Which of 11 point defects in crystals that contain palladium has a change in volume per atom of 4.738 %, within 0.200 %? We calculate the change in volume per atom with LDA in GPAW 26.7.0, one candidate at a time.

Earlier calculations give the distance to the site's neighbours of each candidate:

| candidate | crystal structure | defect | mean distance to neighbours (Å) |
|---|---|---|---|
| PdSe2 | Pa-3 | 12.5% Cu | 2.5116 |
| SrPd2Ge2 | I4/mmm | 25% As | 2.5310 |
| LiAl2Pd | Heusler | Ag-doped, cell of 32 atoms | 2.6415 |
| LaPd2Si2 | I4/mmm | 25% Al, +1.5% biaxial strain in the (001) plane | 2.5297 |
| AgAuPd4Sn4 | Pm | 12.5% Sb | 2.8690 |
| PdPtSi2 | Pmc2_1 | 25% As, +2.4% biaxial strain in the (010) plane | 2.6735 |
| Cu3Pd2 | P4/mmm | 16.7% Au | 2.7679 |
| PdTeSe | P3m1 | Cl-doped, cell of 27 atoms | 2.5905 |
| Ti3PdSi4 | Pm | 25% Bi | 2.8742 |
| Ni2Pd4Ge3 | Amm2 | 25% Li | 2.5201 |
| CoNiPd2Ge4 | Pm | 25% Ga | 2.5556 |

Earlier results for point defects in crystals that contain palladium show that a larger distance to the site's neighbours mostly goes with a larger change in volume per atom. This guides the choice.

First candidate: LaPd2Si2 with 25% Al. Result: 1.036 %.

Since the result is too low, we choose a crystal with a larger distance to the site's neighbours. This is Ag-doped LiAl2Pd, at 2.6415 Å. Its result is 1.080 %.

Below the target. Next candidate: Cu3Pd2 with 16.7% Au, with a larger distance to the site's neighbours of 2.7679 Å. Result: 4.792 %.

The target of 4.738 % is met by Cu3Pd2 with 16.7% Au, with 4.792 %.